To find a crystal among 14 crystals that contain indium with a longitudinal speed of sound of 3.5 km/s (within 0.2 km/s), I calculated candidates one at a time using SevenNet-l3i5 in SevenNet 0.13.0.

Already known for every crystal is the mean atomic mass, given in the table below.

| candidate | structure | mean atomic mass (u) |
|---|---|---|
| Sc2Al2InN5 | C2/m | 33 |
| InAlN2 | P3m1 | 42 |
| GaInSb2 | R-3m | 107 |
| Al2In3Sb3As2 | Imm2 | 91 |
| Sc2AlInN4 | Cmmm | 36 |
| InAs | zinc blende | 95 |
| In2SiGeO7 | Cm | 40 |
| AlGaIn2O4 | P-3m1 | 49 |
| AlGaIn2O6 | P-6m2 | 42 |
| Ga2InAsP2 | Cm | 65 |
| Ga2In3Sb3As2 | R3m | 100 |
| LiInS2 | I4_1/amd | 46 |
| Ga2In3Sb5 | C2 | 109 |
| InCuAgPt | Pmmm | 120 |

Going by earlier results for crystals that contain indium, those with a higher mean atomic mass mostly have a lower longitudinal speed of sound. This guides which one to try.

A first run on AlGaIn2O6 yields 6.7 km/s.

To bring the value down, Ga2In3Sb3As2 is next, as its mean atomic mass is higher (100 u). The result is 3.4 km/s.

It falls within the tolerance, so the crystal has been found.